Task: find the share of P replaced by As at which the density of AlP (zinc blende) reaches 2.7 g/cm³, within 0.1 g/cm³. Calculations with PBEsol in VASP 6.6.1 answer this. Runs are possible only at 0, 25, 50, 75 and 100 %.

Starting at 100 % gives 3.7 g/cm³. The first run already used a setting at the end of the range, and its value came out too high. That leaves only the settings on one side of it, so the next run uses 50 %. It gives 3.1 g/cm³. From a straight line through the last two points, the target lies near 17 %. At 25 %, the nearest setting, the result is 2.7 g/cm³. The result lies within the tolerance, and no further runs are needed.

For reference, the runs described above are tabulated below in chronological order.

| share replaced (%) | density (g/cm³) |
|---|---|
| 100 | 3.7 |
| 50 | 3.1 |
| 25 | 2.7 |